The question is at which pressure the density of Na2AlBC2 (P-6m2) reaches 2.533 g/cm³, within 0.010 g/cm³. We answer it with PBEsol calculations in GPAW. Only 0, 2, 4 and 6 GPa are possible settings for a run here.

We start at 0 GPa and get 2.393 g/cm³. So far the result is too low. The physics helps here: pressure raises the density. Following that, we run 4 GPa and obtain 2.510 g/cm³. Good direction, not there yet. Going further to 6 GPa gives 2.563 g/cm³. So the search ends without a match. 4 GPa and 6 GPa are adjacent settings that bracket 2.533 g/cm³, but neither is close enough. Of the two, 4 GPa is closer, giving 2.510 g/cm³. A linear estimate puts the crossing at about 4.9 GPa.